Which of 15 crystals of four elements has a volume per atom of 13.1 Å³ within 0.7 Å³? Candidates calculated in turn with PBE using GPAW 26.7.0.

Mean atomic mass is available for every candidate:

| candidate | structure | mean atomic mass (u) |
|---|---|---|
| ZnCdGeO4 | Pmma | 44.92 |
| VSnPbC | P3m1 | 97.22 |
| HfTiSi2O8 | Cmmm | 34.21 |
| YAl2InO6 | R32 | 35.37 |
| GaIn2Sb2As | Imm2 | 102.97 |
| ZrHf2TiN4 | Pmm2 | 69.01 |
| VCo2NiSi2 | Pmn2_1 | 47.28 |
| ZrHfSO3 | Amm2 | 58.30 |
| InCuSnBi | P3m1 | 126.51 |
| MgZnSn2O6 | R3 | 42.31 |
| Ca2GaCuSe4 | I-42m | 66.16 |
| Rb2CaMgF6 | Fm-3m | 34.93 |
| AlGaCu2O4 | P-3m1 | 35.97 |
| MnZnPI | Cm | 69.55 |
| Sr2NbVO6 | P4/mmm | 41.51 |

The choice of candidates relies on earlier results for crystals of four elements, in which a higher mean atomic mass has mostly come with a larger volume per atom.

1. The first candidate, MnZnPI, gives 26.5 Å³.
2. Above target, so lower mean atomic mass next: HfTiSi2O8, mean atomic mass 34.21 u, gives 10.0 Å³.
3. A line through the last two points gives mean atomic mass near 40.85 u. Sr2NbVO6, at 41.51 u, is nearest. Result 12.7 Å³.

That meets the target of 13.1 Å³, so this crystal is the one looked for. Stopped after three runs.